The question was what thickness of a film with (010) faces brings the ionisation energy of AlGa2InP4 (Cm) to 5.81 eV, give or take 0.02 eV. I searched for the answer with PBEsol in Quantum ESPRESSO 7.5. Runs are possible only at 3.9, 5.9, 7.8 and 9.8 Å.

I began with 9.8 Å, which gave 5.46 eV.

The value from my first run was too low, and that run had used the last setting available in that direction. That left one side only, so I tried 5.9 Å and got 5.64 eV.

That moved toward the target, though not enough. I continued to 3.9 Å and got 5.80 eV.

So 3.9 Å is the answer, with 5.80 eV. I needed three runs to get there.

Below are all the runs I just described, in the order I made them.

```
thickness (Å),ionisation energy (eV)
9.8,5.46
5.9,5.64
3.9,5.80
```